We want to find the pressure at which Pb2TeSe (R-3m) has a density of 8.69 g/cm³, within 0.02 g/cm³. The runs are done with PBEsol, using VASP 6.6.1. The calculations are limited to a fixed set of settings, namely 0, 0.5, 1 and 2 GPa, and no values in between are available.

The first calculation is done at 0.5 GPa. It gives 8.45 g/cm³.
The value so far is too low. Since pressure raises the density, the next setting should lie on the side this indicates, and so we take 2 GPa, which gives 8.69 g/cm³.
That lies within the tolerance of the target, so the search ends here.